Which of 13 crystals of two elements has a density of 9.001 g/cm³, within 0.200 g/cm³? We calculate the density one candidate at a time with PET-OMat-S in UPET. We list the known mean atomic mass for each candidate here.

| candidate | structure | mean atomic mass (u) |
|---|---|---|
| SiGe3 | C2/m | 61 |
| ScIr3 | Cu3Au type | 155 |
| Si7Ge3 | R3m | 41 |
| Ge3N4 | I-43d | 39 |
| InCo2 | P6_3/mmc | 78 |
| FeNi | Cmmm | 57 |
| BaSi2 | P4_132 | 64 |
| TiS | WC type | 40 |
| Sc3Zn | Cu3Au type | 50 |
| TiMo8 | I4/mmm | 91 |
| TaSi2 | P6_422 | 79 |
| RuSn2 | I4/mcm | 113 |
| LaH2 | fluorite | 47 |

Among crystals of two elements, a higher mean atomic mass has mostly gone with a higher density in earlier results. We use this to pick candidates.

1. Si7Ge3 comes first, and its density is 3.234 g/cm³.
2. Since the value falls short, we try TiMo8, whose mean atomic mass is higher at 91 u. It gives 9.537 g/cm³.
3. A linear estimate from the last two points suggests a mean atomic mass near 87 u. Of those left, TaSi2, at 79 u, comes closest and yields 8.926 g/cm³.

This is the crystal we were after, which completes the search.